The task is to find, among 14 crystals of space group Pnma, one with a density of 4.618 g/cm³ ± 0.300 g/cm³. Candidates are calculated one by one with r2SCAN in GPAW 26.7.0.

For all candidates the mean atomic mass is known in advance.

```
candidate  mean atomic mass (u)
RuAs                      88.00
Pt2Ge                    154.26
ZrTe                     109.41
SnS                       75.38
MgCuP                     39.61
LuYO3                     62.37
CuAsS                     56.84
FeB2                      25.82
TiNiGe                    59.73
NaCdSb                    85.72
HfPdSi                   104.33
MgH2                       8.77
HfNiGe                   103.27
CsPbI3                   144.16
```

Among crystals of space group Pnma, those with a higher mean atomic mass mostly have a higher density. Earlier results show this. The search uses it.

The first calculation, for ZrTe, gives 7.367 g/cm³. That is too high. The next candidate has a lower mean atomic mass. It is NaCdSb, at 85.72 u, and it gives 5.311 g/cm³. By a straight line through the last two results, the target lies near a mean atomic mass of 77.73 u. SnS comes closest among the rest (75.38 u) and gives 4.924 g/cm³. A straight line through the last two results reaches the target at a mean atomic mass near 67.20 u. The closest candidate still left is LuYO3 (62.37 u), which gives 7.684 g/cm³. Against the rule of thumb, LuYO3 moved the result further from the target. The mean atomic mass alone does not settle it. The search continues. With the value above the target, MgCuP is chosen for its lower mean atomic mass of 39.61 u. Its result is 4.453 g/cm³. This crystal is the one sought. No further candidates need checking.